This memo tracks a search: for Zr4CN (Cmmm), what thickness of a film with (010) faces brings the mean nearest-neighbour distance to 2.2476 Å within 0.0010 Å? Each run uses PET-MAD-S 1.6 in UPET. Keep in mind that the calculations can only be done at 3.8, 7.7, 11.5 and 15.3 Å.

We start at 11.5 Å and get 2.2575 Å. That is too high, and one run does not show which way to move, so the second run goes at 7.7 Å. It gives 2.2475 Å. Close enough to the target of 2.2476 Å, so we are done after two runs.